**Screening crystals that contain selenium by Fermi velocity**

Using r2SCAN in GPAW 26.7.0, we go through 11 crystals that contain selenium one at a time, looking for a Fermi velocity of 2.826 ×10⁵ m/s within 0.100 ×10⁵ m/s. Before these calculations, the crystal structures were relaxed with a different method, rev-vdW-DF2. Here are the candidates with their known mean atomic mass:

| candidate | structure | mean atomic mass (u) |
|---|---|---|
| FeNiSe2 | P-4m2 | 68 |
| Cu2SeS | P4mm | 60 |
| PtSe2 | CdI2 type | 118 |
| Ni2SeS | P4mm | 57 |
| NiSe | NiAs type | 69 |
| Hg2SeS | Amm2 | 128 |
| Co2SeS | P4mm | 57 |
| NiSe | P4/nmm | 69 |
| CrTeSe | P3m1 | 86 |
| PtTeSe | P3m1 | 134 |
| Fe2SeS | P4mm | 56 |

Earlier results give a guide for crystals that contain selenium: when the mean atomic mass is higher, the Fermi velocity is mostly higher as well.

The first candidate is PtTeSe, and its Fermi velocity comes out as 5.186 ×10⁵ m/s. Too high, so we move to a lower mean atomic mass and try NiSe (NiAs type) (69 u), which gives 4.078 ×10⁵ m/s. Above the target, so we choose Fe2SeS, whose mean atomic mass of 56 u is lower, and obtain 2.896 ×10⁵ m/s. This is the crystal we were looking for, found after three runs.